Search over strain along [010] under uniaxial stress for a prescribed uniaxial stress of CoCuAg2 (Ama2)

This section describes a search for the strain along [010] under uniaxial stress at which the calculated uniaxial stress of CoCuAg2 (Ama2) equals -1.8 GPa within 0.2 GPa. All runs used PBEsol as implemented in VASP. Runs are available at -2, -1, +1 and +2 % and at no other settings.

A calculation at +1 % gives a value of 0.9 GPa. The value obtained so far is too high. Since more stretching needs more tensile stress, the next run was made at -2 %, which gives -1.9 GPa. This meets the target within the tolerance, and the search is therefore complete. Exactly -1.8 GPa would be expected near -1.89 %, as estimated by interpolation between the runs.